Target: a band gap of 0.80 eV for Sb3AsSe3 (R3m), within 0.01 eV. The setting varied is strain along [1-100] under uniaxial stress, and each run is carried out with PBE+D3(BJ) in GPAW. No intermediate settings are available, as runs are limited to -2.4, -1.2, 0, +1.2 and +2.4 %.

The search begins with a run at 0 %. The result is 0.76 eV. Since the value is too low and one run gives no sense of direction, +2.4 % is tried next. The result is 0.84 eV. A linear estimate from the last two results puts the target at roughly +1.2 %, so the next run is at +1.2 %. It gives 0.80 eV. This lies within the tolerance, so the search ends.